Which of 12 crystals that contain aluminium has a bulk modulus of 153.6 GPa, within 4.0 GPa? The bulk modulus is calculated for one candidate at a time with PET-OMAD-S in UPET. Earlier calculations provide the volume per atom for every candidate, as shown below.

```
candidate,volume per atom (Å³)
Al3Cu2Ir (P4/mmm),13.06
Sc3Al2GaN6 (Cm),12.42
Ba3Al3SiGe2H3 (R3),20.62
Al2In3BN6 (P31m),11.98
MgHf2ZnAl8N12 (Cm),11.37
YScAl2Ga4N8 (I-4m2),12.25
Ti3Ta2Al11 (P4mm),15.60
AlGaAg2S4 (I-4),20.82
Al2GaSbAs2 (Cm),24.75
Li4Al4SiGe3 (P-43m),17.47
TaNbAl10 (R-3),15.90
La2Al2Au6SiSn (C2/m),19.93
```

Earlier results for crystals that contain aluminium show that those with a larger volume per atom mostly have a lower bulk modulus, which guides the choice of candidates. Starting with AlGaAg2S4, the result is 70.0 GPa. Since the value is too low, Al3Cu2Ir follows, with its smaller volume per atom of 13.06 Å³. The result is 151.2 GPa. The search ends here, as this crystal fulfils the requirement.